The density of ZnCu2GeSe4 (I-42m) versus the pressure, and where it meets the target

Which pressure brings the density of ZnCu2GeSe4 (I-42m) to 5.90 g/cm³, give or take 0.02 g/cm³? The calculations below, done with LDA in SIESTA 5.4.2, settle it. Keep in mind that calculations could only be done for 0, 2, 4 and 6 GPa.

At 0 GPa, the first calculation comes out at 5.61 g/cm³. Here the physics helps: pressure raises the density. With the current value too low, the search moves to 4 GPa, giving 5.89 g/cm³. That matches 5.90 g/cm³ within tolerance, so the search is done.